We want the biaxial strain in the (110) plane at which RbKIBr (P4/mmm) has an in-plane stress of 0.345 GPa, to within 0.040 GPa. To find it we run PBEsol in VASP 6.6.1 at several settings. Calculations can be done at -1.6, -0.8, +0.8 and +1.6 %, and at no other setting.

A first calculation at -1.6 % yields -0.606 GPa. Our last value was too low, and since more stretching needs more tensile stress, we know where to look next. The run at -0.8 % gives -0.285 GPa.

Fitting a straight line to the last two runs gives an estimate of about +0.77 %. We take +0.8 %, as close as we can get, and obtain 0.250 GPa. We moved in the right direction, just not far enough. The next run is at +1.6 %, further on, and gives 0.470 GPa. We stop here with no setting that works. The results for +0.8 % and +1.6 % lie on either side of 0.345 GPa, and these two settings are next to each other, so there is nothing in between to try. Neither is within the tolerance. The closest is +0.8 %, giving 0.250 GPa, and a straight line between the two results crosses the target at about +1.15 %.